Among 12 crystals of space group R-3 that contain oxygen, the aim is a longitudinal speed of sound of 5.794 km/s (tolerance 0.100 km/s). Candidates are calculated one by one using PBEsol in the unnamed plane-wave code. The candidates and their mean nearest-neighbour distance, as obtained in earlier calculations, are:

```
candidate  mean nearest-neighbour distance (Å)
In2O3                                    2.124
LuGaO3                                   2.002
Mg3SeO6                                  1.876
La2CdSiO6                                1.963
Al2O3                                    1.853
Ca2ScBiO6                                2.133
TeSeO6                                   1.827
Lu2CdSiO6                                1.923
Li2NbBiO6                                1.970
La2CoCuO6                                1.999
CdPbO3                                   2.171
Ga2O3                                    1.919
```

Prior data on crystals of space group R-3 that contain oxygen link a larger mean nearest-neighbour distance with a lower longitudinal speed of sound in most cases. This relation directs the search.

For CdPbO3, the first candidate, the longitudinal speed of sound comes out as 4.473 km/s. The result falls short of the target. We turn to In2O3, whose mean nearest-neighbour distance is smaller at 2.124 Å, and obtain 5.549 km/s. The value is too low. Next comes LuGaO3, with a smaller mean nearest-neighbour distance of 2.002 Å, giving 5.677 km/s. From a straight line through the latest two points, the target corresponds to a mean nearest-neighbour distance of about 1.890 Å. We calculate Mg3SeO6 (1.876 Å), the closest match, and obtain 7.871 km/s. Linear estimation gives a mean nearest-neighbour distance of about 1.995 Å for the target. Among the candidates left, La2CoCuO6 lies nearest at 1.999 Å, and its result is 5.860 km/s. No further candidates need to be examined, since this crystal meets the tolerance.